Target: a Fermi velocity of 4.069 ×10⁵ m/s for TiSe2 (CdI2 type), within 0.030 ×10⁵ m/s. I vary the biaxial strain in the (0001) plane and calculate with LDA, using FLEUR. I relaxed all crystal structures with rev-vdW-DF2 before these calculations. I can only run the calculation at -1.6, -0.8, 0, +0.8 and +1.6 %.

At +0.8 % the result is 3.785 ×10⁵ m/s.

That is below the target. I cannot yet tell the direction, so I run -0.8 % as well. Result: 4.084 ×10⁵ m/s.

That meets the target of 4.069 ×10⁵ m/s, and I end the search.